### Matching a wanted density within crystals that contain silicon

I searched 9 crystals that contain silicon for a density of 11.53 g/cm³, with a tolerance of 0.20 g/cm³, calculating one candidate at a time with MACE-MPA-0 in MACE 0.3.16.

The table below gives the known mean atomic mass of each candidate.

```
candidate,structure,mean atomic mass (u)
Al6SiGe,P-6m2,32.83
CoPt3Si2Ge2,Pm,105.70
HfSi3O8,P3m1,32.56
ZrSiS,P4/nmm,50.46
CoNiSi4,P4/mmm,38.33
CeCu2SiGe,I4mm,73.59
LaZnNiSi,Cmmm,72.77
Si3Ge9Sn4,Cm,75.80
MgTa2SiO8,P2,45.19
```

In earlier results for crystals that contain silicon, the ones with a higher mean atomic mass mostly had a higher density, which is what I used here. First I calculated Al6SiGe and got 3.35 g/cm³. The value is too low, so CoPt3Si2Ge2 is tried next for its higher mean atomic mass of 105.70 u. It gives 11.65 g/cm³. This is the one, and the search ends here.